### Setting the volume per atom of CsAgAuCl3 (Ama2) by biaxial strain in the (001) plane

The goal is the biaxial strain in the (001) plane at which CsAgAuCl3 (Ama2) has a volume per atom of 36.51 Å³, to within 0.10 Å³. Each run uses PBE in the unnamed code. The available settings are 0, +1.2, +2.4 and +3.6 %. No others can be computed.

At 0 %, the result is 34.95 Å³.

So far the result is too low. We know that stretching a crystal usually gives it more volume. That points to +2.4 %, which gives 36.48 Å³. This is within the tolerance. The search ends.